At which biaxial strain in the (001) plane does the band gap of Ge3Sn3N8 (Pm) reach 0.75 eV, within 0.01 eV? This section answers the question with PBEsol calculations in VASP 6.6.1. Keep in mind that the settings are fixed in advance. Only 0, +1, +2 and +3 % can be used.

The search begins with a run at 0 %, which gives 0.77 eV. The first run was made at an extreme setting, and the result was above the target. This leaves settings on one side only. We therefore try +1 % next and obtain 0.75 eV. That is close enough to 0.75 eV, and no further runs are needed.